Calculations with AM05 in SIESTA 5.4.2 are used to find, among 14 crystals that contain gold, a crystal with a mean nearest-neighbour distance of 2.6340 Å, within 0.0100 Å. The candidates are treated one at a time. The mean atomic mass of each candidate is already known and is listed in the following table.

\begin{tabular}{lr}
\hline
candidate & mean atomic mass (u) \\
\hline
AuHgGe8 (C222) & 97.9 \\
AuW (CsCl type) & 190.4 \\
AuSn (NiAs type) & 157.8 \\
InCu2Au (P4/mmm) & 109.7 \\
AuPd (R-3m) & 151.7 \\
Fe3Au (Cu3Au type) & 91.1 \\
AuSbAsBr (R3m) & 118.4 \\
AgAu3 (P-3m1) & 174.7 \\
ZnAu (CsCl type) & 131.2 \\
ZnAu (R-3m) & 131.2 \\
ZrAlAu (Imma) & 105.1 \\
YCdAu2 (Heusler) & 148.8 \\
Au3W (Fm-3m) & 193.7 \\
Hf2Au (I4/mmm) & 184.7 \\
\hline
\end{tabular}

The choice of candidates draws on earlier results for crystals that contain gold, which indicate that a higher mean atomic mass mostly goes together with a larger mean nearest-neighbour distance.

The first candidate is AgAu3, with a mean nearest-neighbour distance of 2.8685 Å.

To lower the result, a candidate with a lower mean atomic mass is selected, namely Fe3Au (91.1 u). It yields 2.6233 Å.

A linear estimate from the last two results puts the target near a mean atomic mass of 94.7 u. The closest remaining candidate is AuHgGe8 (97.9 u), which yields 2.6403 Å.

This crystal is therefore the one that was sought, and the search ends after three runs.